MgO (rock salt): the thickness of a film with (001) faces that gives a chosen minimum direct gap

At which thickness of a film with (001) faces does the minimum direct gap of MgO (rock salt) come to 3.75 eV? The tolerance is 0.01 eV. Runs are done with PBE in GPAW. Before these calculations, the geometries were relaxed with LDA. The available settings are 6.2, 8.3, 10.4 and 12.5 Å. No others can be run.

The first run is at 6.2 Å. It gives 3.59 eV.
An extreme setting was used for the first run. The value it gave was too low. The search can only move one way from there. 8.3 Å came next. It gave 3.68 eV.
Not far enough yet. Going on to 12.5 Å gives 3.75 eV.
This is close enough. The search is complete after three runs.